Which of 11 crystals of two elements comes to a density of 5.59 g/cm³, give or take 0.10 g/cm³? To find out, WC calculations in GPAW 26.7.0 are run for one candidate at a time. What is known beforehand is the mean atomic mass of each candidate, as given below.

| candidate | structure | mean atomic mass (u) |
|---|---|---|
| CdSe | wurtzite | 96 |
| SnSe2 | CdI2 type | 92 |
| BAs | zinc blende | 43 |
| GaN | wurtzite | 42 |
| SnS2 | CdI2 type | 61 |
| TaS2 | P6_3/mmc | 82 |
| ZnS | wurtzite | 49 |
| TiTe2 | CdI2 type | 101 |
| TiSe2 | CdI2 type | 69 |
| PtSe2 | CdI2 type | 118 |
| GeSe | Pnma | 76 |

For crystals of two elements, earlier calculations indicate that where the mean atomic mass is higher, the density is mostly higher as well. This trend steers the search. Starting with SnSe2, the calculation gives 5.85 g/cm³. As the result is too high, the search moves to a lower mean atomic mass and takes TaS2 (82 u), which comes out at 7.21 g/cm³. For TaS2 the result departed from the target against expectation, showing that the mean atomic mass is only part of the picture. The search carries on from here. Since the result lies above the target, the next candidate should have a lower mean atomic mass. The crystal SnS2, with 61 u, gives 4.31 g/cm³. The last two results, taken on a straight line, point to a mean atomic mass of about 70 u, so TiSe2 is chosen, whose mean atomic mass of 69 u is closest among those left. It gives 5.51 g/cm³. The calculation for TiSe2 gives 5.51 g/cm³, close enough to 5.59 g/cm³. In all, four runs were needed.